## Finding the share of V replaced by W at which Ti3V2Si3 (P6_3/mcm) reaches a target volume per atom

The volume per atom of Ti3V2Si3 (P6_3/mcm) is to be brought to 14.90 Å³, within 0.04 Å³. The required share of V replaced by W is found by runs with optB88-vdW, done in CP2K. Runs are possible only at 0, 25, 50, 75 and 100 %.

First, 75 % is tried. It gives 15.12 Å³. Too high a value is obtained. One run does not show the direction. A second run is therefore made at 50 %, with 14.89 Å³. The result is close enough to 14.90 Å³, and the search is complete.